# Selecting among phosphorus-doped crystals by substitution energy

The search covers 9 phosphorus-doped crystals, looking for a substitution energy of 7.23 eV with a tolerance of 0.10 eV. Each candidate is calculated separately with r2SCAN in the unnamed code.

Earlier calculations provide the change in volume per atom of all candidates, as summarized below.

<table>
<tr><th>candidate</th><th>crystal structure</th><th>defect</th><th>change in volume (%)</th></tr>
<tr><td>Si9Ge</td><td>R3m</td><td>P-doped, cell of 40 atoms</td><td>-0.62</td></tr>
<tr><td>ZnCu2GeSe4</td><td>I-42m</td><td>P-doped, cell of 32 atoms</td><td>-0.95</td></tr>
<tr><td>ZnTe</td><td>zinc blende</td><td>P-doped, cell of 32 atoms</td><td>1.32</td></tr>
<tr><td>Ti4C3N</td><td>R-3m</td><td>P-doped, cell of 32 atoms</td><td>3.66</td></tr>
<tr><td>Cu4O3</td><td>I4_1/amd</td><td>P-doped, cell of 28 atoms</td><td>4.90</td></tr>
<tr><td>Ga7Sb6As</td><td>R3m</td><td>P-doped, cell of 42 atoms</td><td>-1.66</td></tr>
<tr><td>MoN</td><td>P6_3/mmc</td><td>P-doped, cell of 32 atoms</td><td>3.06</td></tr>
<tr><td>GaTe</td><td>rock salt</td><td>P-doped, cell of 32 atoms</td><td>-2.01</td></tr>
<tr><td>MgWO4</td><td>P2/c</td><td>P-doped, cell of 24 atoms</td><td>11.46</td></tr>
</table>

Among phosphorus-doped crystals, a larger change in volume per atom mostly goes with a higher substitution energy, according to earlier results. The search uses this trend to pick the next candidate. For P-doped Ga7Sb6As, the first candidate, the result is -0.31 eV. With the result below the target, the search moves to a larger change in volume per atom and takes P-doped MgWO4 (11.46 %), which gives 7.22 eV. This is the crystal that matches 7.23 eV, found after two runs.